## Crystals that contain rubidium: search for a set transverse speed of sound

Among 11 crystals that contain rubidium, a crystal with a transverse speed of sound of 1.3 km/s, within 0.1 km/s, was sought. Candidates were calculated one after another with SevenNet-0+D3(BJ) in SevenNet 0.13.0. The candidates and their known values of mean atomic mass were as follows.

```
candidate    structure  mean atomic mass (u)
Rb2NiO2         I4/mmm                    52
Rb3KNi2O4         Amm2                    48
RbK3Ni2O4         Amm2                    38
RbKSn2O3          R-3m                    59
RbKS            P4/nmm                    52
Rb2K3Cl5          C2/m                    47
RbK2Nb3O9         P3m1                    39
Rb2KNb3O9         P3m1                    42
RbKMnF4           I4mm                    36
RbK3Na4Te4       P-43m                    67
Rb2BaMgP2O8      P-3m1                    37
```

The choice of candidates followed earlier results for crystals that contain rubidium, in which a higher mean atomic mass mostly came with a lower transverse speed of sound.

The search started with RbKMnF4, for which the result was 2.3 km/s.

The value lay above the target. RbK3Na4Te4, with a higher mean atomic mass of 67 u, was calculated next and gave 1.0 km/s.

Following a straight line through the two latest results, the target lay at a mean atomic mass of about 60 u. RbKSn2O3, at 59 u, was the nearest of those left and gave 1.9 km/s.

The search was stopped at this point. Judged by the results and by the rule behind the search, the crystal sought should have had a mean atomic mass from 59 u to 67 u. None of the untried candidates lay within these bounds. The closest value recorded, 1.0 km/s, belonged to RbK3Na4Te4.